Finding the biaxial strain in the (0001) plane that gives Ga3InSeS3 (P3m1) its wanted density

The aim is to find the biaxial strain in the (0001) plane at which Ga3InSeS3 (P3m1) attains a density of 4.500 g/cm³, to within 0.007 g/cm³. Calculations with LDA in GPAW 26.7.0 provide the answer. We restrict the runs to -0.8, 0, +0.8 and +1.6 %, and no intermediate settings are computed.

At +0.8 %, the first calculation yields 4.550 g/cm³. The value so far is too high. Since stretching a crystal usually lowers its density, the search moves to +1.6 %, which gives 4.502 g/cm³. That meets the target: at +1.6 %, the result is 4.502 g/cm³, after two runs in all.